### Memo: which of the crystals that contain platinum meets the wanted formation energy

Goal: among 8 crystals that contain platinum, find one with a formation energy of -0.32 eV/atom within 0.01 eV/atom. The formation energy is computed with PBE in VASP 6.6.1 for one candidate after another.

For each candidate, the volume per atom is known from earlier calculations:

```
candidate,volume per atom (Å³)
NiPtSiGe (P2_1/m),14.64
Al4CuPt (I422),15.66
MgPt2 (cubic Laves),17.58
GdZn2AgPt2 (Imm2),17.63
Al8Cu3Pt (C2),15.32
Ga2Cu2Pt (R3m),14.58
GdAgHgPt (F-43m),21.19
PdPt3Si3Ge (Pm),15.67
```

Earlier results for crystals that contain platinum show that those with a larger volume per atom mostly have a lower formation energy. This relation guides the choice among the candidates. I began with PdPt3Si3Ge. Its formation energy comes out as -0.59 eV/atom. Since the result is below the target, I picked a crystal with a smaller volume per atom: Ga2Cu2Pt, at 14.58 Å³. It gives -0.12 eV/atom. From the last two runs, a straight line reaches the target at a volume per atom of about 15.04 Å³. I took Al8Cu3Pt (15.32 Å³), the nearest one left, and got -0.31 eV/atom. That matches the target of -0.32 eV/atom, and the search ends after three runs.